Adjusting the thickness of a film with (11-20) faces until VMoN2 (P-6m2) has the wanted density of states near the Fermi level

The question is at which thickness of a film with (11-20) faces the density of states near the Fermi level of VMoN2 (P-6m2) reaches 0.47 states/eV per atom, within 0.02 states/eV per atom. I answer it with PBE calculations in Quantum ESPRESSO 7.5. I can run the calculations at 4.2, 5.6, 7.1 and 8.5 Å and at no other settings.

My first run is at 7.1 Å. It gives 0.58 states/eV per atom.

The value is too high. With only one run I cannot tell the direction, so I try 8.5 Å next and get 0.47 states/eV per atom.

That is within the tolerance, and the search stops here.